At which biaxial strain in the (0001) plane does the volume per atom of Si2Ge3C (P3m1) reach 19.64 Å³, within 0.02 Å³? We answer this with GFN1-xTB calculations in tblite. The available settings are -1.5, -1, -0.5 and 0 %. No other settings can be run.

At 0 %, the first run gives 19.91 Å³.

Because stretching a crystal usually gives it more volume, a result that is too high calls for a move toward −1 %. That run gives 19.63 Å³.

That is close enough to 19.64 Å³. The search stops after two runs.

Exactly 19.64 Å³ would need about −0.964 %, by interpolation between runs.